My aim was to find the biaxial strain in the (001) plane for which the in-plane stress of CdSe (zinc blende) comes to −0.23 GPa with an accuracy of 0.04 GPa. I did this with PBEsol in Quantum ESPRESSO. My calculations are limited to the settings -1, -0.5, +0.5 and +1 %.

At +0.5 %, where I began, the value came out as 0.20 GPa. Because more stretching needs more tensile stress, and my value was too high, I tried −1 % next and obtained −0.46 GPa. I drew a straight line through my last two results, which crosses the target near −0.48 %. The nearest setting available was −0.5 %, giving −0.23 GPa. The result is within the tolerance, which ended the search after three runs.

Here are all the runs described above, in the order in which I carried them out.

<table>
<tr><th>strain (%)</th><th>in-plane stress (GPa)</th></tr>
<tr><td>0.5</td><td>0.20</td></tr>
<tr><td>−1</td><td>−0.46</td></tr>
<tr><td>−0.5</td><td>−0.23</td></tr>
</table>